## AlGaB2N4 (P3m1): the biaxial strain in the (0001) plane that gives a chosen density

The density of AlGaB2N4 (P3m1) is to be brought to 4.51 g/cm³, within 0.02 g/cm³, by choosing the biaxial strain in the (0001) plane. The calculations use VASP with PBEsol. Calculations can be done at -4.5, -3, -1.5 and 0 % and at no other setting.

Starting at 0 %, the result is 4.33 g/cm³. It is known that stretching a crystal usually lowers its density. With the current value too low, the search continues at -1.5 %, which yields 4.44 g/cm³. A straight line through the last two runs reaches the target at about -2.5 %. The nearest setting available is -3 %, which gives 4.56 g/cm³. Both -3 % and -1.5 % miss 4.51 g/cm³, although the target lies between their results and no setting exists between them. The best available choice is -3 %, which gives 4.56 g/cm³. A linear estimate puts the crossing near -2.4 %.

The following table gives each of these runs in order of execution.

```
strain (%)	density (g/cm³)
0	4.33
-1.5	4.44
-3	4.56
```